This experiment searches 13 crystals of space group R-3m that contain copper for an elastic constant C33 of 257 GPa, with a tolerance of 8 GPa. The elastic constant C33 of each candidate is obtained separately with PET-MAD-S 1.6 in UPET 0.3.1.

The table below lists the formation energy of each candidate, taken from earlier calculations.

| candidate | formation energy (eV/atom) |
|---|---|
| CuAgCl2 | -0.530 |
| TiCu | 0.118 |
| ZnCu6 | -0.020 |
| InCuSn | -0.010 |
| InCuTe2 | -0.181 |
| ZrCuH6 | 0.057 |
| Y4Zn2CuIr | -0.523 |
| CuBiCl4 | -0.737 |
| ScCuTe2 | -0.756 |
| CuBiBr4 | -0.525 |
| CuAuSn | 0.020 |
| AlCuTe2 | -0.202 |
| Zn2Cu3 | -0.019 |

Earlier work on crystals of space group R-3m that contain copper shows that a higher formation energy is mostly found together with a higher elastic constant C33, and this is used to direct the search.

The calculation of CuAuSn, as first candidate, yields 131 GPa.

Below target. Next: TiCu, higher formation energy (0.118 eV/atom). Result: 261 GPa.

The result matches the target of 257 GPa, so this crystal is the one looked for, found after two runs.